Among 10 crystals of two elements, one with an effective electron mass of 0.806 mₑ within 0.020 mₑ is sought. PBEsol calculations in GPAW 26.7.0 treat one candidate at a time.

Earlier calculations give the minimum direct gap of each candidate, listed below.

\begin{tabular}{lrr}
\hline
candidate & structure & minimum direct gap (eV) \\
\hline
SrF2 & fluorite & 6.97 \\
GeO2 & Fd-3m & 2.42 \\
Hf3N4 & Fd-3m & 0.94 \\
TiO2 & Pbca & 2.34 \\
CO2 & P6\_3/mmc & 3.96 \\
NaI & rock salt & 3.61 \\
Mg3P2 & P-3m1 & 1.76 \\
SiO2 & I-4m2 & 5.79 \\
PbF2 & Pnma & 4.40 \\
SiGe & zinc blende & 1.58 \\
\hline
\end{tabular}

The candidates are crystals of two elements. Earlier results for crystals of two elements indicate that a larger minimum direct gap mostly comes with a larger effective electron mass, and this guides which candidate is tried. Starting with SiGe, the calculated effective electron mass is 0.266 mₑ. The result falls short of the target. Next is PbF2, whose minimum direct gap is larger at 4.40 eV, and it gives 0.871 mₑ. By linear estimate from the last two results, the target lies near a minimum direct gap of 4.10 eV. The closest remaining candidate, CO2 at 3.96 eV, gives 0.792 mₑ. This crystal is the one sought, and the search ends after three runs.